The question here is which of 10 crystals of space group Cm that contain tellurium has a mean nearest-neighbour distance of 2.9980 Å, within 0.0300 Å. The mean nearest-neighbour distance is calculated with rev-vdW-DF2 in VASP 6.6.1, one candidate at a time. The table below gives the known mean atomic mass of each candidate.

```
candidate     mean atomic mass (u)
MoTeN3F3                      40.3
Sn2BiSb3Te8                  130.9
Sn8TeS7                       81.4
Bi3SbTeSe3S2                 117.7
AlIn7Te8                     115.7
Mn2P2Te3S3                    65.1
Te3CO                         82.2
Mo4Te7S                      109.1
GeSnSb4Te8                   121.4
Sn8TeO7                       74.3
```

For crystals of space group Cm that contain tellurium, earlier results suggest that the mean atomic mass and the mean nearest-neighbour distance mostly rise together: a higher mean atomic mass tends to mean a larger mean nearest-neighbour distance. I chose the candidates with this in mind.

Starting with Bi3SbTeSe3S2, the result was 2.8576 Å. That is too low, so the next candidate has a higher mean atomic mass: Sn2BiSb3Te8, with 130.9 u. It gave 3.0821 Å. Drawing a straight line through the last two results, the target should lie near a mean atomic mass of 126.0 u. The closest remaining candidate is GeSnSb4Te8 (121.4 u), which gave 3.0003 Å. That matches the target of 2.9980 Å within the tolerance, so this is the crystal I was looking for. It took three runs to find it.